A target minimum direct gap among crystals that contain arsenic

The task is to find, among 11 crystals that contain arsenic, a crystal with a minimum direct gap of 3.200 eV, to within 0.200 eV, calculating one candidate at a time with GLLB-SC in GPAW 26.7.0. All crystal structures had been relaxed with r2SCAN before these calculations were run.

To guide the choice, this is the mean atomic mass of every candidate, already known:

| candidate | mean atomic mass (u) |
|---|---|
| Al2Ga3As5 (Imm2) | 63.8 |
| NaAsF6 (R-3) | 26.5 |
| Ga3AlAs4 (P-43m) | 67.0 |
| AlAs (Pa-3) | 51.0 |
| As2O3 (Fdd2) | 39.6 |
| MgVAsO6 (Cm) | 27.4 |
| Al2GaAs3 (Imm2) | 58.1 |
| Ga3AlAs4 (I-42m) | 67.0 |
| BaSrCd4As4 (P-3m1) | 97.4 |
| Al5GaAs6 (Cm) | 54.5 |
| CaMg2As2 (P-3m1) | 47.7 |

We lean on earlier results for crystals that contain arsenic here, which show that those with a higher mean atomic mass mostly have a smaller minimum direct gap.

The first candidate is Ga3AlAs4 (I-42m), with a minimum direct gap of 1.532 eV.

The value is too low. The next choice is therefore Al5GaAs6, which has a lower mean atomic mass of 54.5 u, and its result is 2.578 eV.

A straight line through the last two results puts the target at a mean atomic mass of about 47.1 u. Among the candidates left, CaMg2As2 comes nearest with 47.7 u, and it gives 3.089 eV.

With that result, close to 3.200 eV, this crystal is the one the search was looking for.